Identifying a crystal with a specified band gap among crystals of space group Cm

Which of 15 crystals of space group Cm has a band gap of 0.387 eV, within 0.070 eV? Candidates are calculated one at a time with RPBE in SIESTA. The mean atomic mass of each candidate is already known and is listed below.

```
candidate      mean atomic mass (u)
AlIn3N4                          53
ZnBe3TeSe2S                      51
Hf2WMoO10                        57
Hf2TiSnO8                        54
AlGa5Sb5As                       88
Zn2CdO3                          49
Ba3InCdSb4                      125
Mg3ZnCd2O6                       38
SiGe2Pb                          95
Ta3VN4O4                         59
Cd3Pb3Te3SeS2                   124
SrHfSb6                         125
Pd6BiSb3Se4                     109
SiGe2Sn                          73
MgZnCdO3                         42
```

The choice was guided by earlier results for crystals of space group Cm, in which a higher mean atomic mass mostly comes with a smaller band gap.

Zn2CdO3 is calculated first. Its band gap is 0.501 eV. The value exceeds the target. Next is AlIn3N4, whose mean atomic mass is higher, at 53 u. The result is 0.340 eV. This is the crystal being searched for, and the search ends after two runs.